### Searching crystals of space group I4/m for a target lattice parameter a

Which of 11 crystals of space group I4/m has a lattice parameter a of 7.8904 Å, within 0.1000 Å? Each candidate is calculated in turn. The calculations use PET-OMat-S+D3(BJ) in UPET 0.3.1.

The mean atomic mass needs no calculation here. The known values are listed below.

| candidate | mean atomic mass (u) |
|---|---|
| Zr4HfO10 | 46.89 |
| PF5 | 20.99 |
| BiF5 | 50.66 |
| Ga2Te5 | 111.06 |
| Ca2TiSnO6 | 34.27 |
| Sr2TiSnO6 | 43.78 |
| In2Te5 | 123.95 |
| Sr2TaGaO6 | 52.19 |
| NbF5 | 31.32 |
| TaF5 | 45.99 |
| Cs2ZnSnBr6 | 92.93 |

The candidates are crystals of space group I4/m. For such crystals of space group I4/m, earlier results link a higher mean atomic mass with a larger lattice parameter a in most cases. The choice relies on this link.

The search starts with Sr2TaGaO6. The result is 5.5786 Å.

The value falls short. A higher mean atomic mass should help. In2Te5 has 123.95 u and gives 8.0052 Å.

The last two results suggest, on a straight line, a mean atomic mass of about 120.56 u. The nearest candidate still open is Ga2Te5 (111.06 u). Its result is 7.9025 Å.

The match is found. The search ends here, after three runs.